At what biaxial strain in the (0001) plane does the mean nearest-neighbour distance of Ti2AlC (P6_3/mmc) come to 2.3189 Å, within 0.0010 Å? To answer this, we ran calculations with CHGNet 0.3.0 in the chgnet package at a sequence of settings. Our runs are restricted to -1.5, 0, +1.5 and +3 %, which means any answer must come from among these points.

The search opened with a run at +1.5 %, which gave 2.3119 Å.

The value obtained so far was too low, and since stretching a crystal usually moves its atoms apart, the search moved to +3 %, which gave 2.3195 Å.

The target of 2.3189 Å is therefore met at +3 %, where the value is 2.3195 Å, and two runs were needed to get there.